To find which of 10 films with (100) faces came to an ionisation energy of 5.472 eV, within 0.100 eV, candidates were calculated singly in VASP 6.6.1 with HSE06. Structural relaxation had been done beforehand with PBE. Earlier calculations had given the band gap for each candidate, listed in the table below.

| candidate | crystal structure | film | band gap (eV) |
|---|---|---|---|
| ZrTiO4(100) | I-4m2 | 3.9 Å | 5.3 |
| NbCuO3(100) | C2/m | 10.2 Å | 2.6 |
| CaTa2O6(100) | P4_2/mnm | 9.8 Å | 4.4 |
| Si2PbC3(100) | Imm2 | 6.5 Å | 1.0 |
| Si2Ge(100) | I-4m2 | 7.9 Å, H-capped | 1.9 |
| CsGaS2(100) | C2/c | 10.7 Å | 3.5 |
| TiSiO4(100) | Cmmm | 12.6 Å | 2.9 |
| In3AsP2(100) | I-4m2 | 4.3 Å | 2.4 |
| Zr3Hf2O10(100) | – | 9 Å, Hf at the surface | 4.5 |
| Si3GeSn2(100) | Imm2 | 4.2 Å, H-capped | 2.1 |

The choice of candidates followed earlier results for films with (100) faces, in which a larger band gap mostly came with a higher ionisation energy.

1. CsGaS2(100) was calculated first. Its ionisation energy was 5.711 eV.
2. Too high. The search moved to a smaller band gap and chose TiSiO4(100), at 2.9 eV, which gave 8.714 eV.
3. Against expectation, TiSiO4(100) moved the result away from the target, showing that the band gap did not settle the matter. Since the value exceeded the target, the next candidate was Si2PbC3(100), with a smaller band gap of 1.0 eV. Its result was 5.531 eV.

This crystal matched the target of 5.472 eV, and the search was ended after three runs.